Finding the biaxial strain in the (0001) plane that gives Ti4FeCuIr2 (R-3m) a chosen volume per atom

The aim is a volume per atom of 13.76 Å³ for Ti4FeCuIr2 (R-3m), within 0.02 Å³, and the setting to vary is the biaxial strain in the (0001) plane. Each run is a PBEsol calculation in VASP 6.6.1. Runs are possible at -2.25, -1.5, -0.75 and 0 %, and at no other settings.

At -2.25 % I obtain 13.67 Å³. So far the result is too low, and I know that stretching a crystal usually gives it more volume. That points me to -0.75 %. It gives 13.87 Å³.

Drawing a straight line through the last two results, I expect the target near -1.57 %. I take the closest available setting, -1.5 %, and get 13.76 Å³. This is near enough to 13.76 Å³, and the search is finished.